The task is to find the biaxial strain in the (001) plane at which the density of Sn4Pb2Se3S3 (P2/m) reaches 6.627 g/cm³, within 0.010 g/cm³. This is answered by calculations with PBEsol in VASP 6.6.1. The settings for which runs can be made are limited to -1.6, -0.8, 0, +0.8 and +1.6 %. Values between or beyond these cannot be calculated.

At 0 %, the first calculation yields 6.574 g/cm³. With the value too low, the choice of the next setting follows from physics: stretching a crystal usually lowers its density. The run at -1.6 % gives 6.674 g/cm³. The straight line through the two most recent results meets the target at roughly -0.85 %. At -0.8 %, the nearest setting available, the result is 6.623 g/cm³. This lies within the tolerance of the target value, and no further runs are needed.